Target: a volume per atom of 8.476 Å³ ± 0.020 Å³ for Si3GeO8 (P2/m). The setting varied is biaxial strain in the (010) plane, and each run is a PBEsol calculation in VASP. The available settings are limited to -2, -1, 0, +1 and +2 %.

The search begins at 0 %, which yields 8.243 Å³.

It is known that stretching a crystal usually gives it more volume. As the value at this point was too low, +2 % was chosen next and returned 8.489 Å³.

As this is close enough to the target of 8.476 Å³, no further runs were needed.

An interpolation between the calculated points places exactly 8.476 Å³ at about +1.89 %.